Our task is to find, among 9 crystals that contain gallium, a crystal with a band gap of 3.657 eV, within 0.050 eV. Each candidate is calculated in turn with LDA, using GPAW. Before these calculations were made, the crystal structures had been relaxed with a different method, r2SCAN. To steer the search we use the mean atomic mass, which is already known for every candidate, as shown in the table below.

| candidate | mean atomic mass (u) |
|---|---|
| SrAl2GaAs (P3m1) | 57.25 |
| Al3Ga2InP6 (Pm) | 43.42 |
| GaIn2AsP2 (Cc) | 72.71 |
| AlGa3InAs3P2 (Cm) | 63.77 |
| GaInN2 (R3m) | 53.14 |
| Ga3InP4 (I-42m) | 55.99 |
| GaIn2SbAs2 (Imm2) | 95.16 |
| GaAl3N4 (Pm) | 25.84 |
| Ga3PN2 (P3m1) | 44.69 |

Earlier results for crystals that contain gallium show that those with a higher mean atomic mass mostly have a smaller band gap, and this guides our choice among the candidates.

For the first candidate, AlGa3InAs3P2, the band gap comes to 0.752 eV.

To raise the result, a candidate with a lower mean atomic mass is selected: GaAl3N4 (25.84 u), giving 3.637 eV.

Since this is within the tolerance of the target, this crystal is the one we were looking for.